There are 12 crystals of space group P1 to choose from, and the aim is a band gap of 0.840 eV, within 0.200 eV. Each candidate's band gap is computed separately at the r2SCAN level in GPAW. Previous calculations provide the mean nearest-neighbour distance for all of the candidates. These values are given below.

\begin{tabular}{lr}
\hline
candidate & mean nearest-neighbour distance (Å) \\
\hline
Si3Ge2Sn3 & 2.4965 \\
TiGe2S2O4 & 1.8597 \\
ZnCu2SnSe3S & 2.3672 \\
Na6B2Se5S & 2.3471 \\
Si11GeN16 & 1.7345 \\
Be2SiGeAs2P2 & 2.2280 \\
ZrZnCu2Se3S & 2.3657 \\
Na4MgZnSi2O8 & 1.8414 \\
Al2Cu2TeSeS2 & 2.3583 \\
Si5C7 & 1.7321 \\
Al2CuAgTe4 & 2.5914 \\
AlGaInSb3 & 2.6794 \\
\hline
\end{tabular}

Among crystals of space group P1, a larger mean nearest-neighbour distance has generally gone together with a smaller band gap in earlier results. The search makes use of this. Starting with Na6B2Se5S, one obtains a band gap of 2.506 eV. Being too high, the result points towards a larger mean nearest-neighbour distance. The choice falls on AlGaInSb3 (2.6794 Å), which gives 0.775 eV. The result agrees with the target of 0.840 eV to within the tolerance, so this crystal is the one required.